At which biaxial strain in the (100) plane does the mean nearest-neighbour distance of ZrHfGe2O8 (P2) reach 1.9014 Å, within 0.0004 Å? Calculations with PET-MAD-S 1.6 in UPET answer this. Only the settings -1, -0.5, 0, +0.5 and +1 % are available for a run, and the search stays within them.

We start at +1 % and obtain 1.9105 Å.

At this point the value is too high. The next run uses +0.5 %, because stretching a crystal usually moves its atoms apart, and it gives 1.9082 Å.

A linear estimate from the last two runs puts the target near −0.98 %. We run the nearest available setting, −1 %, and obtain 1.9017 Å.

The search ends here, since the result matches 1.9014 Å within the tolerance.